### Biaxial strain in the (001) plane as a control on the mean nearest-neighbour distance of Si4GeC3 (Pmm2)

Using PBEsol in VASP 6.6.1, we searched for the biaxial strain in the (001) plane giving a mean nearest-neighbour distance of 1.9606 Å for Si4GeC3 (Pmm2), to within 0.0009 Å. Runs were possible only at -0.75, 0, +0.75 and +1.5 %.

At 0 %, the first result was 1.9555 Å. Because stretching a crystal usually moves its atoms apart, and the value so far was too low, we moved to +1.5 %. It gave 1.9668 Å. Following a straight line through the previous two runs to about +0.68 %, we ran at the nearest setting, +0.75 %, and obtained 1.9611 Å. That result lay close enough to the target of 1.9606 Å, so no further runs were made.